# On the pressure needed for a given lattice parameter a in Sc2SeO2 (I4/mmm)

Which pressure gives Sc2SeO2 (I4/mmm) a lattice parameter a of 3.59 Å, within 0.01 Å, is determined here by calculations with WC in GPAW. Runs could be performed at 0, 3, 6 and 9 GPa and at no other settings.

The search begins at 3 GPa, which gives 3.56 Å. The value so far was too low. Since pressure usually shortens the lattice parameters, the next run moved to 0 GPa, which gave 3.59 Å. That result is within the tolerance, and no further runs were needed.